The aim is to find, among 11 sheets that contain selenium, one with an electron affinity of 4.532 eV within 0.050 eV. Candidates are calculated one by one using HSEsol in VASP. Structural relaxation was carried out separately, using PBE, before the properties were calculated. For reference, the table below lists the band gap of every candidate, taken from earlier calculations.

```
candidate      band gap (eV)
ZrPtSe4                 1.48
LaBiSeSO                1.26
BiSb3Te2Se2S2           1.33
Al2SeS                  2.73
Sc2Sb2Te3SeS2           1.19
Ge2SeS                  1.87
MnPtSe2S2               0.60
Bi2Se3                  1.37
HfSe2                   1.27
ZrHfSe2S2               1.22
ZrSe2                   1.13
```

In earlier results for sheets that contain selenium, crystals whose band gap is larger mostly have an electron affinity that is smaller. This trend steers the search.

The calculation for Ge2SeS, the first candidate, yields an electron affinity of 3.170 eV.

As the value falls short of the target, a crystal with a smaller band gap is chosen next. This is MnPtSe2S2, at 0.60 eV, and the result is 5.439 eV.

A straight line through the last two results puts the target at a band gap of about 1.11 eV. Of the remaining candidates, ZrSe2 comes closest (1.13 eV), and it gives 5.035 eV.

As the value exceeds the target, a crystal with a larger band gap is chosen next. This is ZrPtSe4, at 1.48 eV, and the result is 4.565 eV.

This is the crystal the search was looking for, so it ends here.